For AlN (wurtzite), the biaxial strain in the (11-20) plane is sought at which the density equals 3.35 g/cm³ to within 0.01 g/cm³. Each run uses r2SCAN in VASP. Calculations are available only at -2.4, -1.6, -0.8 and 0 %.

A first calculation at 0 % gives 3.28 g/cm³. Given that stretching a crystal usually lowers its density and that the present value is too low, the next run uses −0.8 %. Its result is 3.31 g/cm³. The last two runs, joined by a straight line, point to about −1.87 %. At −1.6 %, the nearest available setting, the result is 3.35 g/cm³. This meets the target of 3.35 g/cm³ within the tolerance, and no further runs are needed.

Below, the runs described in this section are listed in the order of execution.

| strain (%) | density (g/cm³) |
|---|---|
| 0 | 3.28 |
| −0.8 | 3.31 |
| −1.6 | 3.35 |